This brief records a search for the strain along [110] under uniaxial stress that brings the density of SrWO4 (I4_1/a) to 6.131 g/cm³, to within 0.007 g/cm³, using PET-OMat-S as implemented in UPET 0.3.1. Only the settings -3, -1.5, 0, +1.5 and +3 % are accessible to the calculations.

The search begins at 0 %, which gives 6.056 g/cm³. At this stage the result is too low. It is known that stretching a crystal usually lowers its density. The search therefore moves to -3 %, where the value is 6.131 g/cm³. With 6.131 g/cm³ at -3 %, the requirement is satisfied. In all, two runs were made.